This search asks which thickness of a film with (110) faces gives CdO (zinc blende) a mean nearest-neighbour distance of 2.1307 Å, with a tolerance of 0.0020 Å. The answer comes from a series of calculations with PBEsol in VASP 6.6.1. Only 5.4, 7.2, 9 and 10.8 Å are available as settings for the runs, and any answer must be chosen from among them.

We begin with a first run at 5.4 Å, which gives 2.1139 Å. Since the first run sat at the edge of the available settings and its value was too low, all remaining candidates lie on one side. Of these, 7.2 Å comes next, and it gives 2.1305 Å. The result lies within the tolerance, which means the search is finished. Reaching 2.1307 Å took two runs.